**Finding the right share of Pd replaced by Ni for a chosen lattice parameter b in Pd2B (Pnnm)**

At which share of Pd replaced by Ni does the lattice parameter b of Pd2B (Pnnm) reach 5.141 Å, to within 0.030 Å? Calculations with r2SCAN in VASP can answer that. Here the choice is restricted: a run can be set up at 0, 12.5, 62.5 and 75 %, but nowhere else.

The first run, at 62.5 %, gives 3.965 Å. Too low, then. To learn which way the value moves, a second calculation at 12.5 % follows, and it yields 5.076 Å. The last step went the right way but not far enough, so the next run goes further, to 0 %. It gives 5.143 Å. That is within the tolerance, so the search ends after three runs.